Using HSE06@PBE in GPAW, we work through 12 crystals of space group P-4, one at a time, in search of a band gap of 5.8 eV within 0.2 eV. The crystal structures come from an earlier relaxation with PBEsol. For all candidates, the mean atomic mass is known in advance, as the following table shows.

| candidate | mean atomic mass (u) |
|---|---|
| AlGa3In4N8 | 50.47 |
| Na3LiGa4S8 | 38.21 |
| GaAgSeS | 72.16 |
| Si3CO8 | 18.69 |
| Hf3SnSe8 | 107.16 |
| Si6GeCO16 | 21.21 |
| ZrSnSe2S2 | 72.00 |
| Na6AsPS8 | 31.27 |
| Ge3SnSe8 | 80.70 |
| AlGaAg2Se2S2 | 66.81 |
| Si3SnO8 | 27.58 |
| AlAgSeS | 61.47 |

Among crystals of space group P-4, a higher mean atomic mass mostly goes with a smaller band gap, according to earlier results. The search uses this to pick the next candidate.

The first candidate is Ge3SnSe8, and its band gap comes out as 2.2 eV. The result is too low. A lower mean atomic mass points to Na3LiGa4S8, with 38.21 u, and the calculation gives 3.7 eV. The value falls short of the target, so we move to Si3CO8, whose mean atomic mass of 18.69 u is lower. It gives 8.3 eV. A linear estimate from the last two results places the target near a mean atomic mass of 29.30 u. The nearest remaining candidate is Si3SnO8 (27.58 u), which yields 5.8 eV. This crystal is the one the search looks for, so it ends here.